Tuning the entropy at 298 K of KBr (rock salt) by pressure

We search for the pressure that brings the entropy at 298 K of KBr (rock salt) to 48.74 J/(K·mol of atoms). The tolerance is 0.40 J/(K·mol of atoms). All runs use PET-OMAD-S in UPET 0.3.1. Runs are possible only at 0, 1.5, 3 and 6 GPa.

First run: at 6 GPa, the value is 40.97 J/(K·mol of atoms). The first run sat at the edge of the available settings. Its value came out too low. All remaining candidates lie on one side, and 3 GPa is next. It yields 43.66 J/(K·mol of atoms).

The last change was in the right direction. It was too small, so 1.5 GPa comes next. It yields 45.74 J/(K·mol of atoms). The last two runs, joined by a straight line, hit the target near -0.7 GPa. The closest available setting is 0 GPa, which gives 48.91 J/(K·mol of atoms). The run at 0 GPa gives 48.91 J/(K·mol of atoms), which meets the target of 48.74 J/(K·mol of atoms). The search took four runs.